Finding the strain along [001] under uniaxial stress that gives Al2GaInN4 (Cm) a wanted mean nearest-neighbour distance

We want the mean nearest-neighbour distance of Al2GaInN4 (Cm) to come to 1.952 Å, within 0.001 Å, by changing the strain along [001] under uniaxial stress. Calculations with PBE in VASP show when it does. The choice is limited to 0, +1.5, +3 and +4.5 %, the only settings at which runs can be made.

Start with 0 %: the result is 1.939 Å.

The current value is too low. Since stretching a crystal usually moves its atoms apart, we choose +3 %, and the result is 1.948 Å.

From the last two runs, a linear estimate puts the target at about +4.3 %. At +4.5 %, the nearest available setting, the result is 1.952 Å.

This is within the tolerance, so the search stops here.

The runs described above appear below in the same order as they were made.

| strain (%) | mean nearest-neighbour distance (Å) |
|---|---|
| 0 | 1.939 |
| 3 | 1.948 |
| 4.5 | 1.952 |